**Pressure and the lattice parameter c of InBN2 (R3m)**

Calculations with AM05, performed in SIESTA 5.4.2, are used to determine the pressure at which InBN2 (R3m) attains a lattice parameter c of 15.4674 Å, within 0.0060 Å. The admissible settings for a run are limited to 0, 2.5, 5 and 10 GPa.

At 2.5 GPa, the first run yields 15.5481 Å. At this stage the result was too high. It is known that pressure usually shortens the lattice parameters. Accordingly, the search moved to 10 GPa, where the calculated value was 15.4634 Å.

This satisfies the tolerance. In total the search comprised two runs. An interpolation between the runs gives about 9.65 GPa for exactly 15.4674 Å.